Finding the share of S replaced by Te that gives PbS (rock salt) a chosen density

For PbS (rock salt), we want the share of S replaced by Te that gives a density of 8.23 g/cm³ within 0.03 g/cm³. Calculations with PBEsol in SIESTA settle this. Runs are possible only at the following settings: 0, 25, 50, 75 and 100 %.

The first run, at 25 %, gives 7.72 g/cm³. The result lies too low. A single run shows no direction, so we add one at 75 %, giving 8.02 g/cm³. The last step went the right way but not far enough, so we go further, to 100 %. It gives 8.21 g/cm³. This result is close enough to 8.23 g/cm³, so we stop here.